To find the biaxial strain in the (001) plane at which the density of Si2Ge3Sn (I-4m2) comes to 4.733 g/cm³, give or take 0.008 g/cm³, I did a series of LDA runs in GPAW. I have -1.5, -0.75, 0, +0.75 and +1.5 % to choose from when setting up runs, and nothing in between.

I began with +0.75 % and got 4.691 g/cm³.

The result so far is too low. Since stretching a crystal usually lowers its density, I moved to 0 %, which gives 4.732 g/cm³.

This lies within the tolerance, which ends the search after two runs.